Using UPET 0.3.1 with PET-OMat-S+D3(BJ), candidates among 9 indium-doped crystals that contain sulfur are calculated one by one until one has a substitution energy of 0.397 eV, within 0.040 eV. From previous calculations, the change in volume per atom of each candidate is listed below.

\begin{tabular}{lrrr}
\hline
candidate & crystal structure & defect & change in volume (\%) \\
\hline
MgCd2S3 & P6\_3mc & In-doped, cell of 36 atoms & 0.37 \\
TiPb2S6 & P-3m1 & In-doped, cell of 36 atoms & -1.57 \\
Al2CdS4 & spinel & In-doped, cell of 28 atoms & 2.24 \\
HfSnS4 & P-3m1 & In-doped, cell of 24 atoms & 0.65 \\
MgZn3SeS3 & R3m & In-doped, cell of 32 atoms & 1.69 \\
Cd2SeS & P3m1 & In-doped, cell of 36 atoms & 0.33 \\
WS2 & R3m & In-doped, cell of 48 atoms & 1.45 \\
ZrSn2Se5S & P3m1 & In-doped, cell of 36 atoms & -0.36 \\
Mg3CdS4 & R3m & In-doped, −1.5\% biaxial strain in the (111) plane, cell of 32 atoms & -0.19 \\
\hline
\end{tabular}

For indium-doped crystals that contain sulfur, earlier results link a larger change in volume per atom with a higher substitution energy in most cases. Candidates are picked with this in mind. Run 1 is In-doped HfSnS4. Result: 0.712 eV. The result is above target. Next comes In-doped MgCd2S3, whose change in volume per atom is smaller at 0.37 %, and it gives 0.679 eV. To bring the value down, In-doped Cd2SeS is chosen (change in volume per atom 0.33 %, smaller). Result: 0.409 eV. Match found. The search ends with this crystal.